Finding the share of Co replaced by Ni that gives MnFe2Co (P4mm) a wanted lattice parameter a

For MnFe2Co (P4mm), we look for the share of Co replaced by Ni that brings the lattice parameter a to 2.8272 Å, within 0.0010 Å. Each setting is calculated with r2SCAN, using VASP. The calculations are limited to 0, 25, 50, 75 and 100 %, and no other settings are possible.

Starting at 50 %, the value comes out as 2.8358 Å.

This is too high, and one run does not show which way to go, so a second run is made at 0 %. It gives 2.8271 Å.

This is within the tolerance, so the search stops here.

An interpolation of the runs gives about 0.6 % for exactly 2.8272 Å.